**Finding the biaxial strain in its plane that gives InSbTe3 (single layer) a set mean nearest-neighbour distance**

At which biaxial strain in its plane would the mean nearest-neighbour distance of InSbTe3 (single layer) come to 2.9750 Å, within 0.0020 Å? We answered this with PET-MAD-S 1.6 runs in UPET. The search was limited to the settings for which runs were possible, namely -3, -1.5, 0, +1.5 and +3 %.

Starting at 0 %, we obtained 2.9618 Å. The value was too low. Since stretching a crystal usually moves its atoms apart, the next run used +1.5 %, which gave 2.9711 Å. The previous step fell short, so +3 %, further along, came next. It gave 2.9764 Å. That result lay close enough to the target of 2.9750 Å, so no further runs were made. Interpolated between the runs, 2.9750 Å itself corresponded to about +2.60 %.